**Which of the crystals of two elements reaches a target mean nearest-neighbour distance**

Which of 10 crystals of two elements has a mean nearest-neighbour distance of 2.507 Å, within 0.020 Å? The mean nearest-neighbour distance is calculated for one candidate at a time, with SevenNet-l3i5 in SevenNet.

For every candidate, the mean atomic mass is known in advance and given below.

| candidate | structure | mean atomic mass (u) |
|---|---|---|
| Cu2Se | antifluorite | 69 |
| FeCo5 | P-3m1 | 58 |
| ZrTe | NiAs type | 109 |
| MgCu2 | cubic Laves | 50 |
| CoPt | CsCl type | 127 |
| Ta3Ru2 | P4/mmm | 149 |
| AgBi2 | P6/mmm | 175 |
| Cu4Pt | Immm | 90 |
| Mo2N | I4_1/amd | 69 |
| Ni2Pd | CdI2 type | 75 |

Within crystals of two elements, those with a higher mean atomic mass have mostly shown a larger mean nearest-neighbour distance in earlier results, and this guides the search.

1. We start with Cu4Pt, which gives 2.540 Å.
2. Since the value is too high, we turn to Ni2Pd, with a lower mean atomic mass of 75 u. The result is 2.516 Å.

This crystal is the one that was looked for, and the search ends here.